This memo records a search for the share of V replaced by Ti at which VO2 (P4_2/mnm) has a density of 4.445 g/cm³, within 0.020 g/cm³, using r2SCAN in VASP 6.6.1. The accessible settings are limited to 0, 25, 50, 75 and 100 %.

A first calculation at 25 % returns 4.570 g/cm³. The value is too high, and the direction of change is not yet known. A second run at 50 % gives 4.439 g/cm³. This satisfies the tolerance, so no further runs are needed. Total: two runs. Interpolated between runs, the value would be exactly 4.445 g/cm³ at roughly 48.9 %.